Target: a band gap of 2.141 eV, within 0.080 eV, among 9 crystals with the rock-salt structure that contain selenium. Candidates are computed in turn with optB88-vdW in CP2K. The table lists the volume per atom of each candidate, as known from earlier calculations.

| candidate | volume per atom (Å³) |
|---|---|
| MgSe | 21.3 |
| CaSe | 26.0 |
| ZnSe | 19.7 |
| CdSe | 24.0 |
| PbSe | 31.0 |
| GaSe | 21.7 |
| HgSe | 24.9 |
| BaSe | 37.3 |
| SrSe | 30.9 |

The choice is guided by earlier results for crystals with the rock-salt structure that contain selenium: a larger volume per atom has mostly come with a larger band gap.

The first candidate, CaSe, gives 2.037 eV. Since the result falls short of the target, the next candidate is chosen with a larger volume per atom. This is SrSe, with a volume per atom of 30.9 Å³, and its calculation yields 2.166 eV. The result meets the target of 2.141 eV, which ends the search with this crystal.